For SiO2 (P3_221), the aim is to find the strain along [0001] under uniaxial stress at which the volume per atom comes to 12.478 Å³, within 0.009 Å³, using non-SCC DFTB calculations in DFTB+. Only the settings 0, +0.5, +1 and +1.5 % were available for the runs.

With 0 % as the first setting, the result is 12.296 Å³.

It is known that stretching a crystal usually gives it more volume. With the present value too low, the next run therefore uses +0.5 %, which yields 12.356 Å³.

From a straight line through the last two points, about +1.52 % should reach the target. Running at the nearest setting, +1.5 %, gives 12.480 Å³.

With this value inside the tolerance, the search is complete after three runs.